The question is which biaxial strain in the (100) plane brings the volume per atom of Mg3CoF8 (Cmmm) to 11.388 Å³, within 0.030 Å³. Calculations with PBEsol in VASP answer it. Runs are possible only at -1, 0, +1 and +2 %.

Run one is at +1 %. It gives 11.208 Å³.

The value so far is too low. It is known that stretching a crystal usually gives it more volume. This points to +2 %. The run there gave 11.383 Å³.

This is close enough to 11.388 Å³. The search is complete.